This section describes a search for the biaxial strain in the (001) plane that brings the mean nearest-neighbour distance of ZrN (rock salt) to 2.257 Å, with a tolerance of 0.003 Å. All runs use PBEsol in the unnamed plane-wave code. No setting other than -2.25, -1.5, -0.75 and 0 % can be used in a run.

The first run is made at 0 % and gives 2.276 Å. The next setting is -1.5 %, since the value so far is too high and stretching a crystal usually moves its atoms apart. The run with -1.5 % returns 2.242 Å. From a linear estimate based on the last two results, the target is expected near -0.84 %. The closest setting that can be used is -0.75 %, where 2.259 Å is obtained. With this result inside the tolerance, the search is complete after three runs.